Which of 8 crystals of space group P3m1 that contain iridium reaches a c-axis product of resistivity and mean free path of 11.0 ×10⁻¹⁶ Ω m², within 0.2 ×10⁻¹⁶ Ω m²? To answer this, the c-axis product of resistivity and mean free path is computed with PBE in VASP for one candidate at a time. The table below lists the Fermi velocity of each candidate, as known from earlier calculations.

| candidate | mean Fermi velocity (×10⁵ m/s) |
|---|---|
| CuAgIrRu | 4.494 |
| CuAgIrMo | 5.683 |
| AlPtIr | 7.056 |
| Co2NiIr | 2.578 |
| CuAgPtIr | 3.039 |
| Co2AgIr | 3.333 |
| CoCuAgIr | 3.376 |
| NiIrRu | 3.602 |

Earlier results for crystals of space group P3m1 that contain iridium indicate that a higher Fermi velocity mostly goes with a larger c-axis product of resistivity and mean free path, and the workflow uses this to choose among the candidates. Starting the search, CoCuAgIr is calculated first and gives 12.9 ×10⁻¹⁶ Ω m². Since the result lies above the target, a crystal with a lower Fermi velocity is taken next: CuAgPtIr, at 3.039 ×10⁵ m/s, which gives 12.8 ×10⁻¹⁶ Ω m². This is too high, so the next candidate should have a lower Fermi velocity. The choice is Co2NiIr, whose Fermi velocity is 2.578 ×10⁵ m/s, and it gives 10.9 ×10⁻¹⁶ Ω m². The result matches the target of 11.0 ×10⁻¹⁶ Ω m² within the tolerance, so the search stops with this crystal.